The aim is to find the biaxial strain in the (0001) plane at which Mg3P2 (P-3m1) has a volume per atom of 18.954 Å³, to within 0.030 Å³. Calculations were performed with PBEsol using VASP. Calculations are available only at the following settings: -1, -0.5, 0, +0.5 and +1 %.

The first run, at 0 %, gives 19.208 Å³. As stretching a crystal usually gives it more volume, and the value obtained so far was too high, the search continued with −1 %. The result was 18.945 Å³. The search therefore ends, having required two runs in total.